# Which of the crystals of space group R32 reaches a target minimum direct gap

We search 8 crystals of space group R32 for one with a minimum direct gap of 6.073 eV within 0.080 eV, calculating the minimum direct gap with PBE0@PBE in GPAW for one candidate at a time. We use crystal structures that were previously relaxed with PBEsol. We list the known mean atomic mass of all candidates below.

```
candidate  mean atomic mass (u)
ZrGa2PbO6                  53.4
GaInO3                     46.5
LaYAl2O6                   37.8
ZnSnO3                     46.4
MgSnO3                     38.2
AlInO3                     38.0
RbLiTa2O6                  55.0
CaZrGa2O6                  36.7
```

Earlier results for crystals of space group R32 show that those with a higher mean atomic mass mostly have a smaller minimum direct gap, and this trend guides the choice among the candidates. The search begins with ZrGa2PbO6, which yields 4.872 eV. Since the result is too low, the next candidate has a lower mean atomic mass. For ZnSnO3 (46.4 u), we obtain 3.805 eV. The calculation for ZnSnO3 runs against the rule of thumb and moves away from the target, so factors besides mean atomic mass play a role. We continue. Being below the target, this points to a crystal with a lower mean atomic mass, and CaZrGa2O6, at 36.7 u, yields 6.105 eV. This crystal meets the requirement, and no further candidates need checking.